Finding a crystal with a wanted minimum direct gap among crystals that contain zirconium

Using PBE in Quantum ESPRESSO, we calculate the minimum direct gap of 10 crystals that contain zirconium one at a time until we find one at 3.12 eV, within 0.10 eV. We did not relax the structures with the same method. They had been relaxed with LDA before these calculations. Below is the mean atomic mass of each candidate, which is available before any of the new calculations.

| candidate | mean atomic mass (u) |
|---|---|
| ZrSnPb2O6 (P4/mmm) | 72 |
| ZrHfSiGeO8 (I-4m2) | 42 |
| Ba2ZrTiO6 (Amm2) | 51 |
| ZrTiPb2O6 (Pmm2) | 65 |
| BaSrZr2O6 (P4/mmm) | 50 |
| ZrSiO4 (I4_1/amd) | 31 |
| Zr2HfO6 (Immm) | 51 |
| ZrHfPb2O6 (Pmm2) | 78 |
| BaSrZr2O6 (Amm2) | 50 |
| ZrTiPb2O6 (P4/mmm) | 65 |

We let earlier results guide the search. For crystals that contain zirconium, those with a higher mean atomic mass have mostly shown a smaller minimum direct gap.

Our first calculation was for BaSrZr2O6 (P4/mmm). Its minimum direct gap is 3.58 eV. That is too high, so the next candidate should have a higher mean atomic mass. We chose Ba2ZrTiO6, whose mean atomic mass is 51 u, and it gives 3.08 eV. That matches the target of 3.12 eV within the tolerance, and the search ends after two runs.